## Locating the biaxial strain in the (001) plane at which TiAlNi4 (F-43m) attains a target density

The aim is to find the biaxial strain in the (001) plane that brings the density of TiAlNi4 (F-43m) to 7.069 g/cm³ with a tolerance of 0.007 g/cm³. Calculations are carried out at the MEAM level in LAMMPS 22 Jul 2025. The search is restricted to the discrete settings -2.4, -1.6, -0.8 and 0 %.

An initial run at 0 % yields 6.977 g/cm³.

The present value is too low. Because stretching a crystal usually lowers its density, the appropriate next setting is -1.6 %, and this yields 7.072 g/cm³.

The result agrees with 7.069 g/cm³ to within the tolerance, so the search ends here, after two runs in total.